# Finding the pressure that gives RuSi (P2_13) the wanted change in volume per atom

At which pressure does the change in volume per atom of RuSi (P2_13) reach -1.435 %, within 0.100 %? We answer this with PBE calculations in VASP 6.6.1. The workflow accepts only 1.5, 3, 4.5 and 6 GPa as settings, so the answer has to come from this list.

Our first run uses 6 GPa and returns -2.649 %. We begin at the edge of the range and get a value that is too low. This leaves one direction open, so we continue with 4.5 GPa and obtain -2.027 %. A straight line through the last two points meets the target at roughly 3.1 GPa. At 3 GPa, the nearest setting, we get -1.380 %. With this result inside the tolerance, the search is complete.